Using PBEsol in Elk 10.4.9, we look for the biaxial strain in the (001) plane at which BAs (zinc blende) reaches a minimum direct gap of 3.066 eV, allowing 0.007 eV either way. The structures used here come from an earlier relaxation with PBE. Runs can only be done at the following settings: -2.4, -1.6, -0.8 and 0 %.

The first run, at 0 %, gives 3.212 eV. With the first run at one end of the range and its value too high, the remaining choices all lie on one side. Running -0.8 % gives 3.164 eV. The last two runs, joined by a straight line, point to about -2.43 %. So we take -2.4 %, the closest available setting, which gives 3.069 eV. This falls inside the tolerance, so the search is finished.